How biaxial strain in the (111) plane controls the density of Ba2HfTiO6 (Fm-3m)

We look for the biaxial strain in the (111) plane that gives Ba2HfTiO6 (Fm-3m) a density of 7.41 g/cm³, to within 0.01 g/cm³. Each run is a PBEsol calculation in VASP 6.6.1. For this search, the available settings are 0, +0.5, +1 and +1.5 %. Values in between cannot be calculated.

The search begins at 0 %, with a result of 7.43 g/cm³. Here the result is too high. It is known that stretching a crystal usually lowers its density. Following this, we try +0.5 %. It yields 7.38 g/cm³. At this point the search stops. Neither 0 % nor +0.5 % is within the tolerance, although 7.41 g/cm³ lies between their results. The two are neighbours. Closest is 0 %, with 7.43 g/cm³. Interpolating linearly gives about +0.20 % for the target.